### Which biaxial strain in the (0001) plane brings the volume per atom of Mn2BiSbO6 (R3) to a set value

The task is to find the biaxial strain in the (0001) plane at which the volume per atom of Mn2BiSbO6 (R3) reaches 12.27 Å³, within 0.02 Å³. We answer it with PBEsol calculations in VASP. Calculations are available only at 0, +0.75, +1.5 and +2.25 %, so the answer has to be chosen from among these settings.

A first calculation at 0 % yields 12.06 Å³. As the value we have is too low, we use the fact that stretching a crystal usually gives it more volume to decide where to go next. This points to +0.75 %, for which the calculation gives 12.17 Å³. A straight line through the last two runs reaches the target at about +1.43 %. The nearest available setting is +1.5 %, which gives 12.28 Å³. With this result inside the tolerance, the search is finished.